This example shows how to search for the share of I replaced by Cl that brings the formation energy of Bi2I5Br (single layer) to −0.96 eV/atom, within 0.01 eV/atom. Each run is a PBEsol calculation in Quantum ESPRESSO 7.5. We are limited to a fixed set of settings here, namely 0, 40, 60, 80 and 100 %, so no other values can be chosen.

Starting at 40 %, we obtain −0.83 eV/atom. That is too high, and a single run cannot tell us which way to go, so we make a second run at 0 %. It gives −0.72 eV/atom. A straight line through the last two runs reaches the target at about 87 %. The nearest setting available is 80 %, which gives −0.95 eV/atom. That is close enough to the target of −0.96 eV/atom, and we can stop.